The target is a surface energy of 2.28 J/m², with a tolerance of 0.10 J/m². There are 13 films that contain tantalum to choose from. Each surface energy comes from a PBE calculation in Quantum ESPRESSO. Earlier calculations give the mean nearest-neighbour distance for every candidate. They are listed here.

```
candidate      crystal structure    film  mean nearest-neighbour distance (Å)
Ta2O5(110)                  Cmmm   7.4 Å                                1.886
TaC(11-20)              P6_3/mmc   3.7 Å                                2.043
Ta2NbGe6(001)               C222  20.5 Å                                2.640
TaNb2CN2(001)               Immm   4.7 Å                                2.145
LuTaO4(001)                 P2/c   5.2 Å                                1.909
ScTaGe4(110)                F222   8.9 Å                                2.624
Ta4WC5(100)                 I4/m  10.6 Å                                2.126
TaNbRu2(110)              P4/mmm   6.5 Å                                2.665
Ta5NbC6(010)                C2/m   4.8 Å                                2.182
TaNbCN(11-20)               P3m1   9.0 Å                                2.146
TaVO5(010)                P2_1/m   9.4 Å                                1.790
TaAlO4(010)                 Pbcn  11.4 Å                                1.846
HfTaC2(10-10)               R-3m   5.6 Å                                2.078
```

For films that contain tantalum, earlier data link mean nearest-neighbour distance and surface energy. A larger mean nearest-neighbour distance mostly comes with a higher surface energy. The search follows this link.

For Ta2O5(110), the first candidate, the surface energy is 0.53 J/m².

The last result is too low. A larger mean nearest-neighbour distance should help, so ScTaGe4(110) (2.624 Å) is calculated. It gives 1.44 J/m².

The value is too low. The next crystal, TaNbRu2(110), has a larger mean nearest-neighbour distance of 2.665 Å. The result is 2.37 J/m².

This crystal is the one that was searched for.